**A target minimum optical phonon frequency among crystals of space group Amm2 that contain antimony**

We have 10 crystals of space group Amm2 that contain antimony and want one whose minimum optical phonon frequency is 46 cm⁻¹, plus or minus 1 cm⁻¹. One candidate at a time, we calculate it with r2SCAN in the unnamed plane-wave code.

So before starting, here is the mean nearest-neighbour distance of each candidate, as found in earlier calculations.

| candidate | mean nearest-neighbour distance (Å) |
|---|---|
| Al2Ga2SbP3 | 2.4044 |
| In4Sb3As | 2.7475 |
| In4SbAsP2 | 2.6143 |
| Ga4SbAs3 | 2.4772 |
| Ga4Sb3As | 2.5615 |
| Ga4SbAsP2 | 2.4205 |
| AlGa3Sb4 | 2.6576 |
| Al4Sb3As | 2.5757 |
| Al2In2SbP3 | 2.4710 |
| Al2In2SbAs3 | 2.5492 |

Earlier results for crystals of space group Amm2 that contain antimony show that those with a larger mean nearest-neighbour distance mostly have a lower minimum optical phonon frequency. That gives us a way to choose the next candidate.

We start with Al2Ga2SbP3, and its minimum optical phonon frequency comes out at 58 cm⁻¹. Since that's too high, we look for a larger mean nearest-neighbour distance. For Ga4Sb3As the mean nearest-neighbour distance is 2.5615 Å, and the result is 46 cm⁻¹. That meets the target of 46 cm⁻¹ within the tolerance, so this crystal is the answer. The search took two runs.